So here's the problem: for CsLuMn2O6 (P-6m2), what pressure gives a lattice parameter a of 5.38 Å, to within 0.01 Å? We'll work it out with MACE-MPA-0 calculations in MACE 0.3.16. Runs exist for 0, 1.5, 3 and 6 GPa. Those are the only settings we can pick from.

Our first setting is 0 GPa, and it gives 5.50 Å. The current value is too high. It is known that pressure usually shortens the lattice parameters. Following that, the next setting is 1.5 GPa, with a result of 5.46 Å. We're closer but still short of the target, so we go on to 6 GPa. That gives 5.38 Å. So the result falls within the tolerance, and the search is finished after three runs.